The aim is to find the pressure that gives Sn4TeSeS2 (Pm) a lattice parameter c of 10.9745 Å, to within 0.0300 Å. Runs with LDA in VASP 6.6.1 settle the question. Runs are available only at the following settings: 0, 1.5, 3 and 6 GPa.

Starting at 3 GPa, the calculation gives 11.0546 Å.

Going to 6 GPa is the natural next step, because the value is too high and pressure usually shortens the lattice parameters. The run at 6 GPa gives 10.8958 Å. Between 3 GPa and 6 GPa there is no available setting, and neither of them comes within the tolerance of the target. The target, 10.9745 Å, still lies between their two results. The closer of the pair is 6 GPa, at 10.8958 Å, and a straight-line estimate places the target at about 4.5 GPa.